### Search over strain along [1-100] under uniaxial stress for a chosen density of MgB2 (P6/mmm)

For MgB2 (P6/mmm), the strain along [1-100] under uniaxial stress that gives a density of 2.632 g/cm³, within 0.006 g/cm³, is sought with PBE calculations in the unnamed code. Runs can be made at 0, +1.5, +3 and +4.5 % and at no other settings.

Starting at +1.5 % gives 2.614 g/cm³.

Because stretching a crystal usually lowers its density, a value that is too low points to 0 %. That setting gives 2.643 g/cm³.

Between the neighbouring settings 0 % and +1.5 % the result passes 2.632 g/cm³, yet neither result is within tolerance. Closest: 0 %, with 2.643 g/cm³. Interpolating linearly gives about +0.6 %.